At which pressure does the minimum direct gap of HgO (C2/c) reach 3.235 eV, within 0.020 eV? This section answers the question with PBE0 calculations in VASP 6.6.1. Structural relaxation preceded these calculations and was performed with HSE06+D3. Calculations are available only at 0, 1.5, 3, 4.5 and 6 GPa.

The first run, at 0 GPa, gives 3.357 eV. A value that is too high at the extreme setting of the range leaves only one direction open. The search continued with 1.5 GPa and obtained 3.226 eV. The result is close enough to 3.235 eV to lie within the tolerance, so the search stops here. The runs, interpolated, suggest that exactly 3.235 eV corresponds to about 1.40 GPa.